Which of 12 crystals of space group R32 has a shear modulus of 97.9 GPa, within 2.0 GPa? The shear modulus is computed one candidate at a time with rigid-ion Morse in LAMMPS.

The volume per atom of every candidate is already known from previous calculations:

```
candidate	volume per atom (Å³)
ScFeO3	10.7
Ca6Ti2CoNiO12	12.2
MnSnO3	12.0
ScAl3O6	9.3
MgSiO3	9.1
AlFeO3	8.9
Ca6Ti2ZnCoO12	12.1
CrFeO3	9.7
MgGeO3	9.8
ZnSiO3	9.0
CoSnO3	11.4
ZnSnO3	11.1
```

Among crystals of space group R32, those with a larger volume per atom have mostly had a lower shear modulus in earlier results. That guides which candidate to try.

I started with ZnSnO3. Its shear modulus comes out as 75.6 GPa.

Too low. A smaller volume per atom should help, so the next candidate is MgGeO3, with a volume per atom of 9.8 Å³. It gives 96.6 GPa.

That is the one, so no further candidates need to be checked.